This section determines the pressure that brings the mean nearest-neighbour distance of GeSiC2 (P-6m2) to 1.8096 Å, to within 0.0020 Å, using PBE+D3(BJ) as implemented in Quantum ESPRESSO 7.5. Calculations are available only at the settings 0, 2, 4 and 8 GPa.

The initial run is made at 0 GPa and gives 1.8245 Å.

At this stage the value was too high. It is known that pressure usually brings the atoms closer together. The search therefore turned to 4 GPa, and the result was 1.8141 Å.

The last step went in the right direction but not far enough, so the next run is made further on, at 8 GPa. It gives 1.8057 Å.

No setting satisfies the tolerance in this case. The results for 4 GPa and 8 GPa, which are neighbours among the available settings, bracket the target of 1.8096 Å without either coming close enough. The best of them is 8 GPa, with 1.8057 Å. On a straight line between the two results, the target corresponds to about 6.1 GPa.